**Selecting from crystals that contain zinc by formation energy**

We look for a crystal among 14 crystals that contain zinc with a formation energy of -2.1984 eV/atom, to within 0.0600 eV/atom. Each candidate is calculated separately, using MACE-MPA-0+D3(BJ) in MACE 0.3.16. Earlier calculations have already provided the volume per atom of these candidates. They are listed here.

| candidate | volume per atom (Å³) |
|---|---|
| MgZn3Si2Sn2O12 (R3) | 10.3 |
| MgZn2O3 (Cm) | 12.0 |
| Zn4CdTeSe4 (Imm2) | 25.0 |
| Zn3CdTe4 (P-43m) | 30.2 |
| ZnSiN2 (P3m1) | 10.6 |
| Zn2CdSe3 (P6_3mc) | 24.7 |
| MgZn2CdSe4 (Pm) | 25.1 |
| MgZnO2 (Pna2_1) | 12.0 |
| ZnGa2O4 (spinel) | 10.6 |
| ZnCd3O4 (P-43m) | 15.3 |
| Zn4SiSnO8 (F-43m) | 10.9 |
| MgZn2CdO4 (Pm) | 13.1 |
| Zn5Ge3O8 (Pm) | 13.7 |
| Zn2Cd2TeSe2S (P3m1) | 26.3 |

To choose the next candidate, the workflow relies on earlier results for crystals that contain zinc: in these, a larger volume per atom mostly comes with a higher formation energy. The first candidate is Zn4SiSnO8, and its formation energy comes out as -1.8505 eV/atom. Since the value is too high, we pick MgZn3Si2Sn2O12, whose volume per atom is smaller at 10.3 Å³. The calculation gives -2.1671 eV/atom. Since this matches -2.1984 eV/atom within the tolerance, the search ends with this crystal.